The task is to find, among 13 crystals that contain aluminium, one with an elastic constant C44 of 62 GPa within 5 GPa. The elastic constant C44 is calculated with PET-OMAD-S in UPET, candidate by candidate.

Earlier calculations give the following formation energy for the candidates:

\begin{tabular}{lrr}
\hline
candidate & structure & formation energy (eV/atom) \\
\hline
AlGa2Sb2P & P3m1 & -0.1482 \\
AlGaBiAs & R3m & -0.0495 \\
Al4Ga2P5N & P3m1 & -0.4452 \\
AlPtW6 & Pm-3 & -0.0668 \\
AlIn6Sb7 & R3m & -0.0747 \\
AlIn3N4 & P3m1 & -0.3031 \\
NbAlIr2 & P4/mmm & -0.7581 \\
Al2InAsP2 & P3m1 & -0.3854 \\
Al4As2S3 & P-6m2 & -0.4993 \\
AlWN2 & P3m1 & -0.7687 \\
TiAlWC & P6\_3mc & -0.5137 \\
MgTiAl2N4 & P-6m2 & -1.2002 \\
Al2AgPd & Heusler & -0.4561 \\
\hline
\end{tabular}

For crystals that contain aluminium, earlier results link a higher formation energy mostly to a lower elastic constant C44. The next candidate is chosen accordingly. The first calculation, for AlIn6Sb7, gives 19 GPa. Below target. The next candidate, Al4Ga2P5N, has a lower formation energy of −0.4452 eV/atom and gives 36 GPa. Since the value is too low, we pick TiAlWC, whose formation energy is lower at −0.5137 eV/atom. The result is 135 GPa. The result is above the target, so the next candidate has a higher formation energy. Al2AgPd, at −0.4561 eV/atom, gives 62 GPa. With the target, 62 GPa, met, this is the crystal sought. The search ends after four runs.